For PdSi (Pnma), a formation energy of -0.5523 eV/atom is wanted, within 0.0060 eV/atom. The share of Si replaced by Ge that gives it is found from PBEsol calculations in the unnamed plane-wave code. The runs are limited to 0, 25, 50, 75 and 100 %.

First, 75 % is tried. It gives -0.5359 eV/atom. This result is too high. To find the direction, a second run is needed. At 50 %, it gives -0.5556 eV/atom. The tolerance is met, so no further runs are needed. The exact target, -0.5523 eV/atom, is expected at about 54.2 % by interpolation between the runs.